We seek a crystal with a band gap of 3.21 eV, within 0.20 eV, among 11 crystals of space group Pmma that contain oxygen. Each candidate is calculated in turn with r2SCAN, using GPAW. The mean atomic mass of each candidate needs no new calculation. It is given in the table below.

| candidate | mean atomic mass (u) |
|---|---|
| InAu3O2 | 122.95 |
| HfTiO4 | 48.39 |
| IrMoO5 | 52.60 |
| Ba2SO | 80.68 |
| Pb2SO | 115.61 |
| NaLaZr2O6 | 44.03 |
| BaCuO2 | 58.22 |
| SnSiO4 | 35.13 |
| SrCaSn2O6 | 46.11 |
| BaSrPb2O6 | 73.53 |
| BaSrZr2O6 | 50.34 |

Earlier results for crystals of space group Pmma that contain oxygen show that the mean atomic mass and the band gap mostly move in opposite directions. This trend guides the choice of candidates. The calculation begins with HfTiO4 and yields 2.48 eV. Too low a value calls for a lower mean atomic mass. The candidate SnSiO4, with 35.13 u, is calculated next and gives 3.10 eV. With this result the sought crystal is found. The search is complete.